What we want is the share of Ga replaced by Al at which GaAs (wurtzite) has a band gap of 0.441 eV, give or take 0.080 eV. To find it, we run PBE calculations in the unnamed plane-wave code. Our options for the calculation are 0, 16.7, 66.7, 83.3 and 100 %. Any answer has to be one of these.

At 0 %, the first calculation comes out at 0.176 eV. Because the first run used an extreme setting and undershot, every remaining candidate lies on the same side. Next up is 66.7 %, and it comes out at 1.266 eV. From a linear estimate based on the last two runs, the target should be near 16 %, so the next run is at 16.7 %, the nearest available, giving 0.398 eV. So we are within the tolerance of the target and can stop here.